We search among 10 crystals that contain chlorine for a crystal with a refractive index of 2.333, within 0.030. We calculate the refractive index for one candidate at a time with PBEsol in VASP. The following table collects the band gap of each candidate as obtained in earlier calculations.

```
candidate	band gap (eV)
Cs2TeBrCl5 (I4mm)	2.4
LaScBr4Cl2 (Pm)	2.3
LuCl3 (P6_3/m)	3.8
CsAgCl2 (Cmcm)	2.2
Cs3BrCl2 (P-6m2)	4.5
CsKHCl (P4mm)	2.9
K4BrCl3 (Pm-3m)	4.8
TiBN2Cl (I-4m2)	1.3
AgCl (rock salt)	0.7
Cs2TiCl6 (Fm-3m)	2.2
```

The choice of candidates follows a trend seen in earlier results for crystals that contain chlorine. In these, a larger band gap usually comes with a lower refractive index. CsAgCl2 comes first, with a calculated refractive index of 1.869. The result lies below the target, which points to AgCl with its smaller band gap of 0.7 eV. It yields 2.339. This crystal is therefore the one we look for, and the search ends.